### How to tune the strain normal to the plane of Ta6SiGe (Pm-3) through the biaxial strain in the (110) plane

Our goal is a strain normal to the plane of 0.6 % for Ta6SiGe (Pm-3), within 0.1 %, and the setting we can change is the biaxial strain in the (110) plane. We find it by running SevenNet-0 calculations in SevenNet. We cannot choose any setting we like here. The only ones we can run are -1, -0.5, +0.5 and +1 %.

Our first calculation is at +0.5 %, and the result is -0.6 %.

Let us use what we know from physics. The current value is too low, and a crystal that is stretched in a plane usually gets thinner across it. That points us toward -0.5 %, and the calculation gives 0.6 %. That result lies within the tolerance, and we can stop here. The search took two runs.